Which of 10 crystals of space group P3m1 has an effective hole mass of 2.0 mₑ, within 0.1 mₑ? We calculate the effective hole mass for one candidate at a time, with r2SCAN in VASP.

Here is the minimum direct gap of each candidate, as known from earlier calculations.

| candidate | minimum direct gap (eV) |
|---|---|
| YAlBN3 | 2.357 |
| Mg5HgSe2S4 | 1.653 |
| YScAlN3 | 1.941 |
| MgPb2Se2S | 1.091 |
| Sc2BN3 | 2.401 |
| ZnPbSeS | 1.337 |
| CsMgBiH6 | 3.428 |
| MgZnCd2Te4 | 1.482 |
| CaGaSiH | 1.553 |
| Zn2HgTe3 | 0.653 |

Earlier data on crystals of space group P3m1 show a trend. Those with a larger minimum direct gap mostly also have a larger effective hole mass. We let this trend guide the search.

We start with Mg5HgSe2S4. The result is 0.5 mₑ.

This is too low. So we pick a crystal with a larger minimum direct gap: CsMgBiH6, with 3.428 eV. It gives 2.0 mₑ.

This is the crystal we are looking for, so the search ends.